## Searching crystals of space group Immm for a target refractive index at 589 nm with excitons

Which of the 8 crystals of space group Immm reaches a refractive index at 589 nm with excitons of 1.91, within 0.01, follows from calculations with HSE06+BSE in VASP, run for one candidate at a time. The geometries rest on a prior relaxation with r2SCAN, a different method from the one used for the values. The table below gives the known mean atomic mass for all candidates.

```
candidate  mean atomic mass (u)
Mg3Zn2O5                   28.4
Hf3TiO8                    59.3
Hf3GeO8                    61.3
Hf3SiO8                    57.6
Si3SnO8                    27.6
Mg3Cd2O5                   37.8
Ge3SnO8                    38.7
Hf3SnO8                    65.2
```

Earlier results for crystals of space group Immm show that those with a higher mean atomic mass mostly have a higher refractive index at 589 nm with excitons. This guides the choice of candidates. The first candidate is Hf3SnO8. Its refractive index at 589 nm with excitons is 2.08. Too high. A candidate with a lower mean atomic mass follows, namely Ge3SnO8 at 38.7 u, and yields 2.02. The result exceeds the target. The search moves to a lower mean atomic mass and takes Si3SnO8 (27.6 u), which gives 1.85. A straight line through the last two results puts the target at a mean atomic mass of about 31.5 u. Among the remaining candidates, Mg3Zn2O5 comes nearest (28.4 u) and gives 1.90. With this match, the search concludes after four runs.